The task is to find the biaxial strain in the (11-20) plane at which the density of CaCu5 (P6/mmm) reaches 6.74 g/cm³, within 0.01 g/cm³. Each run is a PBEsol calculation in VASP. The workflow accepts -0.5, 0, +0.5 and +1 % as settings and no others.

Starting at 0 %, the run returns 6.81 g/cm³. The result is too high, and because stretching a crystal usually lowers its density, the search moves to +1 %. This run gives 6.74 g/cm³. That lies within the tolerance, which ends the search.